We search 15 crystals that contain sulfur for one with a minimum direct gap of 2.3 eV, within 0.1 eV. Each candidate is calculated separately with B3LYP in VASP 6.6.1. The relaxed structures come from r2SCAN.

For all candidates, the mean atomic mass is known in advance:

```
candidate   structure  mean atomic mass (u)
Hg2TeS             Cm                140.21
CdHgSeS          Ima2                106.01
Zn8TeSe3S4       P3m1                 63.49
Zn3CdS4         P-4m2                 54.60
In2TeS         Pmn2_1                 97.32
Pb3Te2S        I4/mmm                151.48
Zn2TeS             Cm                 72.60
Hg3TeSeS         Imm2                140.07
BaTiSO2        P4/mmm                 49.85
ZnS            P6_3mc                 48.72
Cd7Se3S4          R3m                 82.29
Cd4Te2SeS        P3m1                101.98
K5CuS3          P-62m                 39.47
Mg2TeS             Cm                 52.07
Sr3SeS2         P-3m1                 67.66
```

Earlier results show a trend for crystals that contain sulfur. A higher mean atomic mass usually comes with a smaller minimum direct gap. We choose candidates with this in mind. The search begins with ZnS. The result is 3.7 eV. Too high. Next is In2TeS, whose mean atomic mass is higher, at 97.32 u. The result is 2.3 eV. That is the crystal we were after. The search ends.